**Search among films with (11-20) faces for a given ionisation energy**

Of 12 films with (11-20) faces, the one whose ionisation energy equals 5.4 eV to within 0.1 eV is to be identified. Calculations are done singly, with PBEsol+D3(BJ) using GPAW 26.7.0. The crystal structures were relaxed beforehand with PBEsol.

The candidates and their band gap, as obtained in earlier calculations, are as follows.

| candidate | crystal structure | film | band gap (eV) |
|---|---|---|---|
| Mg4AlSb(11-20) | R-3m | 4.7 Å | 0.4 |
| Li2BrF(11-20) | – | 8 Å, F at the surface | 4.9 |
| In2TeC(11-20) | R3m | 7.9 Å | 0.7 |
| AlGaSbP(11-20) | P3m1 | 16.4 Å | 0.4 |
| AgBiPI(11-20) | R3m | 4.1 Å | 0.7 |
| ZnHgS2(11-20) | – | 8 Å, S at the surface | 1.4 |
| Si3SnC4(11-20) | P3m1 | 8.0 Å | 0.3 |
| Ga2SbAs(11-20) | – | 8 Å, As at the surface | 0.8 |
| GaCuSO(11-20) | P3m1 | 3.5 Å | 1.5 |
| MgZn3O4(11-20) | P3m1 | 6.5 Å | 1.8 |
| AlGaO3(11-20) | R3c | 4.9 Å | 2.1 |
| Ga3As2N(11-20) | P3m1 | 3.7 Å | 2.1 |

In earlier work on films with (11-20) faces, crystals with a larger band gap have mostly shown a higher ionisation energy. The next candidate is chosen with this in mind.

The search began with In2TeC(11-20). Its ionisation energy came out as 4.8 eV.

The value lies below the target. The next calculation was for GaCuSO(11-20), which has a larger band gap (1.5 eV), and the result was 5.2 eV.

A linear estimate from the last two results placed the target at a band gap of about 1.9 eV. The nearest candidate left was MgZn3O4(11-20) (1.8 eV), which gave 6.0 eV.

After three runs, no crystal meeting the condition has been found. The results and the search rule together place the band gap of the wanted crystal between 1.5 eV and 1.8 eV, a range that no remaining candidate occupies. Nearest to the target of 5.4 eV was GaCuSO(11-20), with 5.2 eV.